We searched 13 films that contain gallium for an electron affinity of 3.540 eV (tolerance 0.060 eV), calculating one candidate after another with PBE in GPAW. All structures were relaxed with PBEsol before these calculations.

The table gives the band gap of each candidate, taken from earlier calculations.

<table>
<tr><th>candidate</th><th>crystal structure</th><th>film</th><th>band gap (eV)</th></tr>
<tr><td>YGaO3(001)</td><td>C2/m</td><td>18.1 Å</td><td>1.73</td></tr>
<tr><td>GaBSbN(11-20)</td><td>P3m1</td><td>3.4 Å</td><td>1.51</td></tr>
<tr><td>Ga2AsP(11-20)</td><td>R3m</td><td>5.9 Å</td><td>0.28</td></tr>
<tr><td>GaInP2(11-20)</td><td>R3m</td><td>4.0 Å</td><td>1.86</td></tr>
<tr><td>Ga2In2Sb3P(11-20)</td><td>–</td><td>9 Å, P at the surface</td><td>1.10</td></tr>
<tr><td>AlGa2AsP2(010)</td><td>Cm</td><td>5.9 Å</td><td>0.35</td></tr>
<tr><td>AlGaInP3(11-20)</td><td>P3m1</td><td>4.0 Å</td><td>2.03</td></tr>
<tr><td>GaSb(10-10)</td><td>–</td><td>8 Å, Sb at the surface</td><td>0.53</td></tr>
<tr><td>GaAlN2(010)</td><td>Pmc2_1</td><td>10.9 Å</td><td>2.33</td></tr>
<tr><td>Ga2InAsP2(010)</td><td>Imm2</td><td>18.0 Å</td><td>0.63</td></tr>
<tr><td>GaN(10-10)</td><td>wurtzite</td><td>13.8 Å</td><td>1.75</td></tr>
<tr><td>GaInTeS(100)</td><td>Pmn2_1</td><td>8.2 Å</td><td>0.50</td></tr>
<tr><td>GaInTe2(11-20)</td><td>R-3m</td><td>4.2 Å</td><td>0.45</td></tr>
</table>

Among earlier results for films that contain gallium, those with a larger band gap mostly have a smaller electron affinity, which guides the choice here.

First up is AlGa2AsP2(010): its electron affinity comes out at 5.015 eV.

Above the target, hence a larger band gap: AlGaInP3(11-20), with 2.03 eV, gives 3.545 eV.

This crystal matches the target of 3.540 eV, and the search stops.